The formation energy across crystals that contain bismuth and the crystal closest to a target

Target: a formation energy of −0.447 eV/atom, with a tolerance of 0.080 eV/atom, from a pool of 13 crystals that contain bismuth. We calculate candidates one by one with PBE in VASP. For all candidates the mean atomic mass is known in advance:

```
candidate,structure,mean atomic mass (u)
AlInBiAs,Pm,106.4
AlGaBiP,Pmm2,84.2
CsNb2BiO7,P4/mmm,58.2
LuAlBi2O6,P4/mmm,71.6
TiBi2S6,Fdd2,73.1
Ca3BiP,P-6m2,72.0
K2Ca2BiAs,P4mm,73.7
LaTiBi2O6,R3,70.1
KBi2,cubic Laves,152.4
Sc3Ni6Bi2Sb3,Pmmn,90.7
Zn2Bi,P6/mmm,113.2
Ti3Bi4O12,I4/mmm,61.7
Zr12Mn5Bi,Immm,87.7
```

Earlier results for crystals that contain bismuth show that those with a higher mean atomic mass mostly have a higher formation energy. We use this to choose the next candidate.

The first candidate is CsNb2BiO7, and its formation energy comes out as −2.263 eV/atom.

That is too low, so the next pick has a higher mean atomic mass: Zn2Bi, at 113.2 u. It gives 0.154 eV/atom.

From the last two results, a straight line gives a mean atomic mass of about 99.5 u. Closest among the rest is AlInBiAs at 106.4 u, which gives −0.103 eV/atom.

Drawing a line through the last two points, the target sits near a mean atomic mass of 97.3 u. Sc3Ni6Bi2Sb3 comes closest with 90.7 u and gives −0.401 eV/atom.

So Sc3Ni6Bi2Sb3 does it: −0.401 eV/atom, reached in four runs.